We want the pressure that brings the density of CoCu2Ag3 (P4mm) to 9.74 g/cm³, with a tolerance of 0.02 g/cm³. To find it, we run calculations with PET-OMat-S in UPET 0.3.1 at several settings. Keep in mind that results can be obtained for 0, 1.5, 3 and 4.5 GPa only, so those are the settings we can check.

At 4.5 GPa, the first calculation gives 9.98 g/cm³. The current value is too high, and pressure raises the density. Both together point to 3 GPa as the next setting. Running it gives 9.86 g/cm³. Using a linear estimate through the last two points gives about 1.5 GPa. The nearest setting is 1.5 GPa, and there the value is 9.75 g/cm³. This is within the tolerance, so the search ends here.

Here is the complete list of runs, in the order in which they were done.

```
pressure (GPa),density (g/cm³)
4.5,9.98
3,9.86
1.5,9.75
```